To find the pressure that brings the density of TaNbO4 (Cmmm) to 8.099 g/cm³, within a tolerance of 0.020 g/cm³, a sequence of PBEsol calculations was run with VASP 6.6.1. Because runs can be performed only at 0, 3, 6, 9 and 12 GPa, the discussion that follows is confined to these settings.

A calculation at 0 GPa provides the starting value of 8.008 g/cm³.

The result so far was too low, and since pressure raises the density, the next run used 6 GPa, which gave 8.185 g/cm³.

A linear estimate based on the two latest runs gives roughly 3.1 GPa, and the calculation at the closest available setting, 3 GPa, returns 8.098 g/cm³.

Since this meets the target of 8.099 g/cm³ within the tolerance, the search ended here, having required three runs in all.

Taken together, these calculations are summarized below in the order in which they were made.

| pressure (GPa) | density (g/cm³) |
|---|---|
| 0 | 8.008 |
| 6 | 8.185 |
| 3 | 8.098 |